## Using biaxial strain in the (0001) plane to adjust the volume per atom of ScAu2BiO4 (P-3m1)

The goal is a volume per atom of 16.53 Å³ for ScAu2BiO4 (P-3m1), with a tolerance of 0.03 Å³. We vary the biaxial strain in the (0001) plane and calculate each case with SevenNet-l3i5 in SevenNet. Not every setting can be computed. The runs are limited to -1.5, -0.75, 0, +0.75 and +1.5 %.

A first calculation at 0 % gives 16.39 Å³. Here the result is too low. Since stretching a crystal usually gives it more volume, we can tell where to look rather than guess. The next run uses +1.5 %, and it yields 16.68 Å³. A straight line through the last two runs reaches the target at about +0.72 %. The nearest available setting is +0.75 %, which gives 16.54 Å³. We are now within the tolerance, and the search is complete.